Target: a minimum direct gap of 0.89 eV for ZnSe (zinc blende), within 0.02 eV. The setting to vary is the biaxial strain in the (110) plane. All runs use PBEsol in Quantum ESPRESSO. Only 0, +1, +2 and +3 % can be used. Other settings are not available for runs.

The first run is at 0 %. It gives 1.24 eV.

No setting lies past the one used first. That first value was too high. The search can therefore move in one direction only. It moves to +1 %, which gives 1.12 eV.

A linear estimate from the last two runs points to about +2.9 %. The closest setting that can be used is +3 %. The result there is 0.88 eV.

That is close enough to 0.89 eV. No further runs are needed.